Calculations with PBEsol in VASP were used to find at which share of Bi replaced by Sb the volume per atom of GaInBiAs (R3m) came to 29.72 Å³, within 0.08 Å³. The settings open to the runs were limited to 0, 25, 50, 75 and 100 %.

The starting point was 25 %, where the value came out as 29.51 Å³. The result lay below the target, and a second point was needed to find the direction. At 50 % the value was 29.15 Å³. From the last two runs, a linear estimate placed the target near 10 %. The closest setting that could be used was 0 %, where the value was 29.90 Å³. No setting met the target. The target of 29.72 Å³ lay between the results for the neighbouring settings 0 % and 25 %, but neither result was within the tolerance. The closest was 0 %, with 29.90 Å³. A straight line between the two results reaches the target at about 12 %.